### Finding the wanted minimum direct gap among crystals of three elements

Which of 9 crystals of three elements has a minimum direct gap of 5.711 eV, to within 0.200 eV? I answer it with GLLB-SC in GPAW, one candidate after another. For the structures, I rely on relaxations done with r2SCAN before the present calculations.

For each candidate, the mean atomic mass is already known. The table gives it.

| candidate | mean atomic mass (u) |
|---|---|
| SiGeO4 (Imm2) | 27.5 |
| Si5GeN8 (Cc) | 23.2 |
| TiSi2O6 (C2/c) | 22.2 |
| MgZn4O5 (Imm2) | 36.6 |
| GeSnN2 (Ima2) | 54.8 |
| Ga3Sb2P (Imm2) | 80.6 |
| TiSiO4 (P-3m1) | 23.3 |
| CsSnI3 (cubic perovskite) | 126.5 |
| SiSn3O8 (C2/m) | 42.7 |

Among crystals of three elements, a higher mean atomic mass mostly goes with a smaller minimum direct gap, according to earlier results. That guides which candidate I try. For GeSnN2, the first candidate, the minimum direct gap comes out at 2.078 eV. Since the result lies below the target, I pick TiSi2O6, whose mean atomic mass is lower at 22.2 u. It gives 5.770 eV. It falls within the tolerance, so this crystal is the one, found after two runs.